Aim: find the biaxial strain in the (001) plane at which the density of Pd5PtGe3 (Amm2) reaches 11.75 g/cm³, within 0.02 g/cm³. Calculations with PBEsol in VASP 6.6.1 answer this. Runs are possible only at -3, -1.5, 0, +1.5 and +3 %.

First run at +3 %. Result: 11.52 g/cm³. The value so far is too low. Since stretching a crystal usually lowers its density, the next setting is +1.5 %. It gives 11.63 g/cm³. A straight line through the last two runs reaches the target at about -0.1 %. The nearest available setting is 0 %. It gives 11.75 g/cm³. At 0 %, the result is 11.75 g/cm³. The target is met after three runs.